**Crystals that contain bismuth with a prescribed mean nearest-neighbour distance**

Among 12 crystals that contain bismuth, we look for one with a mean nearest-neighbour distance of 2.27 Å, to within 0.04 Å. Candidates are calculated one after another with SevenNet-0 in SevenNet 0.13.0.

Known in advance for every candidate: the mean atomic mass.

| candidate | structure | mean atomic mass (u) |
|---|---|---|
| GaBiO4 | P3_121 | 57.1 |
| Li2TaBiO6 | R3 | 50.0 |
| Ba2TaBiO6 | P4/mmm | 76.1 |
| Sr2ScBiO6 | Imm2 | 52.5 |
| LiMgBi | half-Heusler | 80.1 |
| AgBiS2 | R-3m | 95.2 |
| V4Fe4BiSb3 | P-43m | 83.5 |
| ScBi3Se2O4 | Amm2 | 89.4 |
| ScFeBi2O6 | R3 | 61.5 |
| GaBiO3 | P6_3/mmc | 65.3 |
| Bi2O3 | R-3c | 93.2 |
| BiPO4 | P2_1/c | 50.7 |

Within crystals that contain bismuth, earlier results show that candidates with a higher mean atomic mass mostly have a larger mean nearest-neighbour distance. The next candidate is chosen accordingly.

We start with AgBiS2. The result is 2.82 Å. Too high, so a lower mean atomic mass is chosen: GaBiO3, at 65.3 u. Result: 2.05 Å. A straight line through the last two results puts the target at a mean atomic mass of about 73.8 u. Of the remaining candidates, Ba2TaBiO6 comes nearest (76.1 u). It gives 2.27 Å. The tolerance is met, and the search ends with this crystal.